Which of 12 films that contain aluminium has an ionisation energy of 6.3 eV, to within 0.1 eV? We calculate the ionisation energy with r2SCAN in VASP 6.6.1, one candidate at a time.

For each candidate, the table lists the band gap from earlier calculations.

| candidate | crystal structure | film | band gap (eV) |
|---|---|---|---|
| AlAgO2(010) | Pna2_1 | 3.4 Å | 1.9 |
| Al5SbAs3P(11-20) | R3m | 4.0 Å | 2.3 |
| AlInSbP(11-20) | R3m | 10.8 Å | 1.1 |
| Al2BAs3(010) | Imm2 | 5.7 Å | 0.3 |
| AlGa3As3P(010) | Cm | 7.9 Å | 1.4 |
| AlGaIn3Sb5(11-20) | R3m | 4.5 Å | 1.4 |
| AlGa2InP4(010) | Cm | 5.9 Å | 1.5 |
| AlBSbN(11-20) | P3m1 | 6.8 Å | 0.6 |
| ZnAlSbTe(11-20) | R3m | 6.5 Å | 0.8 |
| Al5AsP4(100) | Imm2 | 3.9 Å | 2.6 |
| Al2O3(100) | C2/m | 17.4 Å | 5.2 |
| YAlO3(11-20) | R-3c | 10.6 Å | 4.7 |

Earlier results for films that contain aluminium show that those with a larger band gap mostly have a higher ionisation energy. We use this to guide the choice.

1. We begin with Al5SbAs3P(11-20), for which the calculation gives 5.9 eV.
2. The result is below the target. We therefore try Al5AsP4(100), with a larger band gap of 2.6 eV, and obtain 6.2 eV.

The search is finished, since this crystal comes close enough to 6.3 eV. It took two runs.